### The biaxial strain in its plane at which MnPbI2Cl2 (single layer) reaches a target effective hole mass

The question was at which biaxial strain in its plane the effective hole mass of MnPbI2Cl2 (single layer) comes to 2.19 mₑ, within 0.01 mₑ. We answered it with revPBE calculations in GPAW. Before these calculations, the structures were relaxed with PBEsol, which is a different method. The calculations are limited to 0, +1.2, +2.4 and +4.8 %.

At 0 %, the first calculation gave 2.00 mₑ. The search began at an extreme setting. That run gave a value below the target. All remaining candidates therefore lie on one side. The next run, at +2.4 %, gives 2.10 mₑ. A straight line through the last two runs reaches the target at about +4.6 %. The nearest available setting is +4.8 %, which gave 2.19 mₑ. This lies within the tolerance of the target value. No further runs are needed.